Finding the strain along [11-20] under uniaxial stress that gives WN (WC type) the wanted density

Using CP2K with PBE, I looked for the strain along [11-20] under uniaxial stress at which the density of WN (WC type) came to 16.03 g/cm³, allowing a deviation of 0.01 g/cm³. Runs were possible at -1.5, -0.75, 0, +0.75 and +1.5 % and at no other settings.

Starting at +0.75 %, I got 15.95 g/cm³.

With the result too low, I used the fact that stretching a crystal usually lowers its density to pick the side of the next step. 0 % gave 16.01 g/cm³.

The step was in the right direction but too small. Going further to -1.5 % gave 16.14 g/cm³.

Since the target fell between the values at -1.5 % and 0 %, I tried -0.75 %, which lies in between. That gave 16.07 g/cm³.

I stopped once it was clear that no setting would work. -0.75 % and 0 % are neighbours, and their results enclosed 16.03 g/cm³, but neither came within the tolerance. A straight line through the two results crosses the target at about -0.25 %. The closest actual result was 16.01 g/cm³, for 0 %.